We go through 10 crystals of two elements one at a time, computing the volume per atom with revPBE+D3(BJ) in GPAW 26.7.0, until one lands within 0.40 Å³ of 25.20 Å³.

The table below gives the mean atomic mass, known in advance, for each candidate.

```
candidate           mean atomic mass (u)
NaCl (CsCl type)                    29.2
MoSe2 (P6_3/mmc)                    84.6
ScGa3 (Cu3Au type)                  63.5
SnTe (rock salt)                   123.2
TaS2 (P6_3/mmc)                     81.7
ScS (rock salt)                     38.5
LiCl (rock salt)                    21.2
CuI (zinc blende)                   95.2
ZrC (rock salt)                     51.6
ScF3 (ReO3 type)                    25.5
```

Among crystals of two elements, a higher mean atomic mass mostly goes with a larger volume per atom, according to earlier results. The search uses this to pick candidates.

1. Starting candidate ScF3. Result: 16.59 Å³.
2. Since the value is too low, we try MoSe2, which has a higher mean atomic mass (84.6 u). Result: 18.92 Å³.
3. Below target, so a higher mean atomic mass is next: SnTe (123.2 u) gives 30.56 Å³.
4. A straight line through the last two results puts the target at a mean atomic mass of about 105.4 u. Of the candidates left, CuI comes nearest (95.2 u) and gives 26.60 Å³.

End of search: four runs give no match. Going by the rule and the results, the wanted crystal needs a mean atomic mass from 84.6 u to 95.2 u. The remaining candidates all lie outside that window, and CuI comes closest with 26.60 Å³.